### Biaxial strain in the (0001) plane as a control parameter for the volume per atom of SnS2 (R-3m)

The aim here is to find the biaxial strain in the (0001) plane at which the volume per atom of SnS2 (R-3m) equals 21.562 Å³ to within 0.040 Å³. The calculations use HSE06+D3(BJ) as implemented in the unnamed plane-wave code. Calculations are available only at -1.6, -0.8, 0, +0.8 and +1.6 %.

The first run, at 0 %, gives 21.784 Å³.

So far the value is too high. It is known that stretching a crystal usually gives it more volume. The next run accordingly used -0.8 % and obtained 21.562 Å³.

This lies within the tolerance, and the search ends after two runs.